# Tuning the volume per atom of LiNbO3 (C2/m): a search over strain along [100] under uniaxial stress

To find the strain along [100] under uniaxial stress giving LiNbO3 (C2/m) a volume per atom of 11.918 Å³ (tolerance 0.010 Å³), a series of PBEsol calculations was carried out in VASP. Runs can be carried out at -1.6, -0.8, 0, +0.8 and +1.6 %, and nowhere in between.

At 0 %, the first calculation gives 11.896 Å³. At this stage the result is too low. It is known that stretching a crystal usually gives it more volume, so the search moved to +0.8 %, which gave 11.954 Å³. No setting meets the tolerance. The target of 11.918 Å³ lies between the results for the neighbouring settings 0 % and +0.8 %, but neither is close enough. The nearer is 0 %, with 11.896 Å³, and a straight line between the two results reaches the target at about +0.30 %.